This search asks which strain along [1-100] under uniaxial stress gives MoPb2 (P6_422) a volume per atom of 21.276 Å³, within 0.010 Å³. The calculations are done with PBEsol in Quantum ESPRESSO. Runs can be done at -2.25, -1.5, -0.75 and 0 %, but not at any setting in between or beyond.

At −0.75 %, the first result is 21.377 Å³. The current result is too high. Given that stretching a crystal usually gives it more volume, the setting −2.25 % is the sensible next step, and it yields 21.232 Å³.

Drawing a straight line through the last two points puts the target near −1.79 %, so we run at −1.5 %, the closest setting available, and get 21.305 Å³. No setting hits the target. The target of 21.276 Å³ lies between the results for −2.25 % and −1.5 %, which are neighbouring settings, but neither is close enough. The nearest is −1.5 % with 21.305 Å³. A straight line between the two results reaches the target at about −1.80 %.